We search 10 films that contain arsenic for an ionisation energy of 5.559 eV, with a tolerance of 0.080 eV. Candidates are calculated one by one using PBE in CP2K. Structure relaxation was done separately, with PBEsol, before these runs.

Known values of the band gap from earlier calculations are given for all candidates in the table below.

\begin{tabular}{lrrr}
\hline
candidate & crystal structure & film & band gap (eV) \\
\hline
Ga3As2P(100) & Imm2 & 7.9 Å & 1.1 \\
Ca4SbAsO(100) & I4mm & 4.6 Å & 1.2 \\
AlGa2AsP2(010) & Imm2 & 3.9 Å & 1.9 \\
Al2SbAs(11-20) & P3m1 & 4.2 Å & 1.7 \\
Al2InAs3(11-20) & P3m1 & 6.2 Å & 0.4 \\
GaIn3As2P2(010) & Cm & 6.2 Å & 0.5 \\
BaZnAsF(100) & P4/nmm & 8.4 Å & 1.1 \\
Ga2AsP(11-20) & P3m1 & 3.9 Å & 1.9 \\
AlGa4As5(100) & Imm2 & 8.1 Å & 1.0 \\
Ga2AsN(010) & Cm & 5.3 Å & 1.2 \\
\hline
\end{tabular}

Earlier results for films that contain arsenic show that those with a larger band gap mostly have a higher ionisation energy. This guides the choice of the next candidate.

The search begins with BaZnAsF(100), which gives 3.622 eV. The result falls short of the target. We pick a crystal with a larger band gap, AlGa2AsP2(010) at 1.9 eV, and obtain 5.574 eV. This crystal is the one that was looked for, and the search ends.